# Selecting one of the crystals that contain oxygen by its band gap

The aim was to find, among 12 crystals that contain oxygen, a crystal whose band gap is 3.701 eV to within 0.100 eV. Each candidate was calculated separately using rSCAN in VASP. The geometries used here come from an earlier relaxation with LDA. The candidates and their known mean atomic masses are as follows.

| candidate | mean atomic mass (u) |
|---|---|
| TiSi3O8 (C2) | 22 |
| ScGaIn2O6 (R3) | 44 |
| CsCeO2 (P4/mmm) | 76 |
| InBiO4 (Cmcm) | 65 |
| InHO2 (Pa-3) | 37 |
| SiGeSn2O8 (Immm) | 39 |
| TiTaO4 (P-4m2) | 49 |
| La2ScAlO6 (P4/mmm) | 45 |
| CsLaO2 (P4mm) | 76 |
| Ga2O3 (R-3c) | 37 |
| La2SnPbO6 (R3) | 70 |
| Sr2CdWO6 (I4/m) | 57 |

For crystals that contain oxygen, previous results indicate that the mean atomic mass and the band gap tend to move in opposite directions: where the mean atomic mass is higher, the band gap is mostly smaller. This informs the order of candidates.

The first candidate is Sr2CdWO6, with a calculated band gap of 3.482 eV. The value is too low. Moving to a lower mean atomic mass, the next candidate was TiTaO4, with 49 u, and it gave 0.000 eV. For TiTaO4, the outcome departed from the target instead of approaching it, indicating that the mean atomic mass is only a rough guide. Since the result is below the target, I chose a crystal with a lower mean atomic mass, namely TiSi3O8 (22 u), which gave 5.105 eV. That is too high, so the next candidate should have a higher mean atomic mass: Ga2O3, at 37 u. It gave 3.718 eV. This crystal is accordingly the one that was being looked for, and no further candidates need to be examined.